In this example we want to find the share of Nb replaced by W at which the volume per atom of NbVC (P3m1) comes to 12.5 Å³, within 0.1 Å³. We answer this with calculations using r2SCAN in GPAW. Only 0, 33.3, 66.7 and 100 % are available as settings for the runs, and any answer must be chosen from among them.

To get started, we calculate at 33.3 % and obtain 12.2 Å³. The value falls short of the target, but we need a second point to see the trend. At 100 % we obtain 11.7 Å³. That change moved the value away from the target. We therefore turn around and try 0 %, which gives 12.5 Å³. This is close enough to 12.5 Å³ to count as a match, so no further runs are needed. In total we made three runs.

It helps to see the runs side by side, so the table that follows collects them in the order we ran them.

| share replaced (%) | volume per atom (Å³) |
|---|---|
| 33.3 | 12.2 |
| 100 | 11.7 |
| 0 | 12.5 |